The question is which pressure brings the volume per atom of V3Si (Pm-3n) to 12.60 Å³, within 0.03 Å³. Runs with r2SCAN in the unnamed code are used to find it. The available runs cover the settings 0, 3, 6, 9 and 12 GPa. No other setting can be run.

The initial setting is 0 GPa. It gives 12.79 Å³.

The last result was too high. The correction follows from the fact that pressure lowers the volume per atom. The next run was made at 3 GPa. This gave 12.61 Å³.

The target was 12.60 Å³, and this result lies within the tolerance. The search therefore ends.